# Selection of a crystal with a given minimum optical phonon frequency from crystals of space group P-43m

Among 9 crystals of space group P-43m, a crystal with a minimum optical phonon frequency of 75.8 cm⁻¹ (tolerance 3.0 cm⁻¹) is sought. Candidates are calculated one after the other with PBE using the unnamed code. Known values of the mean atomic mass are given for all candidates in the following table.

```
candidate,mean atomic mass (u)
VCu3S4,46
Mg3ZnSe4,57
NbCu3Se4,75
Zn4Cu4AsP3,57
Al3BAs4,49
NbAg3Se4,92
Sn7C,105
NbAu3Se4,125
SiGe4Pb3,118
```

Among crystals of space group P-43m, those with a higher mean atomic mass have mostly been found to have a lower minimum optical phonon frequency. The choice is guided accordingly. A first calculation is made for Al3BAs4, giving 104.5 cm⁻¹. The value exceeds the target. Next, NbCu3Se4 is chosen for its higher mean atomic mass (75 u), and 74.1 cm⁻¹ is obtained. This crystal is accordingly taken as the one that was looked for, and no further crystals are examined.